**Mean nearest-neighbour distance of CuO (P4_2/mmc) as a function of biaxial strain in the (001) plane**

For CuO (P4_2/mmc), the biaxial strain in the (001) plane is varied until the mean nearest-neighbour distance is within 0.001 Å of 1.925 Å. The runs use PBEsol in VASP. Only the following settings can be computed: -2.4, -1.2, 0, +1.2 and +2.4 %.

At 0 %, the first calculation gives 1.930 Å. The value so far is too high. Since stretching a crystal usually moves its atoms apart, the next setting is −2.4 %, which gives 1.921 Å. Fitting a straight line to the last two results puts the target near −1.3 %. The run is made at −1.2 %, the nearest available setting, giving 1.925 Å. With this result the target of 1.925 Å is met within the tolerance, after three runs in total.